# Searching crystals that contain scandium for a wanted formation energy

This entry follows a search among 11 crystals that contain scandium for a formation energy of -1.48 eV/atom, to within 0.06 eV/atom. Each candidate was calculated in turn with PET-OMat-S in UPET. Below, each candidate is listed with its volume per atom as found in earlier calculations.

```
candidate   structure  volume per atom (Å³)
Sc2GaInN4        P3m1                14.262
CaScTlN2          R3m                16.313
YSc4Al2N7          Cm                11.393
Sc2Ga2InN5       R-3m                11.147
YbScSb4          Amm2                25.654
Sc2ZrNbAg4       Pmm2                19.451
KLi6Sc           R-3m                27.671
ScTaMnCo         P4mm                14.840
Sc2Ga8Cu       P4/mmm                17.373
Sc5C3N         P6_3mc                15.660
Y2Sc3In3N8       Pmm2                12.919
```

Within crystals that contain scandium, the volume per atom and the formation energy have mostly risen together in earlier results: a larger volume per atom, a higher formation energy. That helps decide where to look.

1. The search begins with Sc2Ga8Cu, which gives -0.37 eV/atom.
2. Too high, so we looked for a smaller volume per atom. The choice is YSc4Al2N7, whose volume per atom is 11.393 Å³, and the result is -1.62 eV/atom.
3. A linear estimate from the last two results points to a volume per atom near 12.063 Å³. The closest remaining candidate is Y2Sc3In3N8, at 12.919 Å³, which yields -1.04 eV/atom.

Result: none. Judging by the results so far and the search rule, the volume per atom of the wanted crystal should be between 11.393 Å³ and 12.919 Å³. No candidate left to try has a volume per atom in that range. The best result, -1.62 eV/atom, belongs to YSc4Al2N7.